Finding the biaxial strain in the (001) plane that gives Pt8Si7Ge (Pm) its wanted volume per atom

For Pt8Si7Ge (Pm), we search for the biaxial strain in the (001) plane that brings the volume per atom to 15.626 Å³, within 0.010 Å³. Each run uses SevenNet-0 in SevenNet. The available runs use -2.4, -1.2, 0, +1.2 and +2.4 %, and nothing lies in between.

A first run at +1.2 % returns 15.731 Å³.

At this point the value is too high. The next run uses -1.2 %, because stretching a crystal usually gives it more volume, and it gives 15.630 Å³.

With 15.630 Å³ at -1.2 %, the result lies close enough to 15.626 Å³, and the search ends after two runs.